### Setting the volume per atom of Al2GaAs3 (P3m1) through control of biaxial strain in the (0001) plane

The question addressed here is at which biaxial strain in the (0001) plane the volume per atom of Al2GaAs3 (P3m1) equals 23.297 Å³ to within 0.030 Å³. Calculations with r2SCAN in GPAW are used to answer it. The available runs are restricted to the settings 0, +0.5, +1 and +1.5 %.

A first calculation at 0 % gives 22.930 Å³. The last value was too low. Because stretching a crystal usually gives it more volume, the search continued at +1 %, where the value is 23.281 Å³. The value is within the tolerance of the target, so the search stops here, after two runs in total.